### Dependence of the maximum zone-centre phonon frequency without LO shift of Sb2Te3 (R-3m) on biaxial strain in the (0001) plane

The aim was to find the biaxial strain in the (0001) plane for which the maximum zone-centre phonon frequency without LO shift of Sb2Te3 (R-3m) equals 160 cm⁻¹ within 1 cm⁻¹. All runs used PBE+D3(BJ) in VASP. Calculations are available only at the following settings: -1, 0, +1 and +2 %.

The first setting, 0 %, gives a value of 168 cm⁻¹. This is too high, and since the direction of change is not yet known, a second run was made at −1 %. It gives 171 cm⁻¹.

Drawing a straight line through the two most recent runs gives an estimate of about +2.7 %. The nearest setting available is +2 %, which yields 160 cm⁻¹. This lies within the tolerance of the target value, and the search therefore stops here.